Among 8 sheets that contain tellurium, the one with an ionisation energy of 5.238 eV, within 0.020 eV, was sought by calculating one candidate after another with HSEsol in VASP 6.6.1. The crystal structures used here had been relaxed beforehand with rev-vdW-DF2. The following table gathers the band gap of the candidates, taken from earlier calculations.

```
candidate           form  band gap (eV)
CrGeTe3         2 layers            0.9
MoTe2       single layer            1.6
GeBi2Te4    single layer            1.3
Mo2Te3Se        2 layers            1.3
GeSnSb4Te8      2 layers            0.6
SnSb2Te4        2 layers            0.5
WTe2        single layer            1.6
SnTe            3 layers            0.2
```

Earlier results for sheets that contain tellurium show that those with a larger band gap mostly have a higher ionisation energy, and this guided the choice of candidates. The first calculation, for SnTe, gives an ionisation energy of 4.351 eV. The value is too low, which points to a crystal with a larger band gap, and GeBi2Te4, whose band gap is 1.3 eV, yields 5.595 eV. A linear estimate from the two latest results places the target near a band gap of 1.0 eV, so CrGeTe3, whose band gap of 0.9 eV is the closest among those remaining, is next. It gives 5.386 eV. The two most recent results, joined by a straight line, point to a band gap near 0.6 eV, and GeSnSb4Te8, with 0.6 eV the closest of those left, gives 4.820 eV. Taken together, the results so far and the rule guiding the search place the sought crystal at a band gap between 0.6 eV and 0.9 eV. None of the untried candidates falls in that interval, so the search ends here without a match. The nearest result was that of CrGeTe3, at 5.386 eV.